The question here is which share of Ca replaced by Y gives CaO2 (C2/c) a lattice parameter c of 6.719 Å, within 0.003 Å, and we settled it with r2SCAN calculations in the unnamed code. Calculations are available only at 0, 5.56, 12.5 and 25 %, so the answer is limited to these settings.

Starting at 5.56 %, we obtain 6.704 Å. The value is below the target, but a single run gives no direction, so we tried 12.5 % next and obtained 6.718 Å. The result falls within the tolerance, so no further runs are needed. In total the search took two runs.